# Finding the biaxial strain in the (100) plane that gives Zn2Al3GaO8 (Cm) the band gap we want

You wanted to know at which biaxial strain in the (100) plane Zn2Al3GaO8 (Cm) has a band gap of 2.80 eV, to within 0.01 eV. I ran SCAN in VASP at several settings to find out. All structures had been relaxed beforehand with PBEsol. For the setting itself, the options are limited to 0, +0.8, +1.6 and +2.4 %.

Starting at 0 %, the calculation gave 2.85 eV. After the first result came back too high at an end of the range, the search could only go one way. +0.8 % was next in line and returned 2.82 eV. From a linear estimate through the last two runs, the target should be at about +1.33 %. At +1.6 %, the nearest available setting, the result was 2.80 eV. That was close enough, so the search ended after three runs.